Searching among crystals of space group R3m for a prescribed maximum zone-centre phonon frequency without LO shift

This section follows a search among 17 crystals of space group R3m for a maximum zone-centre phonon frequency without LO shift of 314 cm⁻¹, within 20 cm⁻¹, in which the candidates are calculated one at a time with PBE in SIESTA.

For each of the candidates, the bulk modulus has been determined in previous calculations. The values are as follows.

```
candidate  bulk modulus (GPa)
Al2SbAs                 56.18
VNiF                    81.99
HgZnTe2                 39.69
AlInP2                  68.69
ZnSiSb2                 46.44
InAlSb2                 43.10
CdHgS2                  52.57
Li2Ag                   32.59
CuAgBr2                 33.31
NaLiBrCl                25.58
B2PN                   206.78
ZnCuO2                 138.23
ZnGeN2                 150.39
Al2AsP                  73.10
MgGeN2                 123.59
ZnCuSe2                 55.13
Ti4SeS7                 46.03
```

The candidates are chosen with a rule drawn from earlier results for crystals of space group R3m, in which those with a higher bulk modulus have mostly shown a higher maximum zone-centre phonon frequency without LO shift.

1. For the first candidate, Ti4SeS7, the maximum zone-centre phonon frequency without LO shift is found to be 375 cm⁻¹.
2. This is too high, so a crystal with a lower bulk modulus comes next: Li2Ag, whose bulk modulus is 32.59 GPa. It gives 354 cm⁻¹.
3. The value is above the target, and the next candidate is therefore NaLiBrCl, whose bulk modulus of 25.58 GPa is lower. Its result is 308 cm⁻¹.

The value lies within the tolerance, so this is the crystal the search was meant to find.